# Screening crystals that contain lanthanum for a specified transverse speed of sound

Of 11 crystals that contain lanthanum, which reaches a transverse speed of sound of 4.503 km/s, within 0.070 km/s? Calculations with PET-OMAD-S in UPET answer this, one candidate at a time. The candidates and their known mean atomic mass are as follows.

```
candidate    structure  mean atomic mass (u)
LaRh2Si2        I4/mmm                    80
La3Lu4ScS12         Pm                    77
La4P3Te          Pm-3m                    97
La3PbTe4         Pm-3m                   142
La3ScP4          Pm-3m                    73
LaScP2          P4/mmm                    61
La2AsP          P4/mmm                    96
LaHfN2            R-3m                    86
LaScP           I4/mmm                    72
LaSc6GaN8         C2/m                    37
SrLa            P4/mmm                   113
```

Earlier results for crystals that contain lanthanum show that a higher mean atomic mass mostly goes with a lower transverse speed of sound. This guides the choice of candidates. The search starts with SrLa, which gives 1.291 km/s. The value lies below the target, so LaSc6GaN8 is chosen for its lower mean atomic mass, 37 u. It yields 4.536 km/s. This is within the tolerance, and the search stops at this crystal after two runs.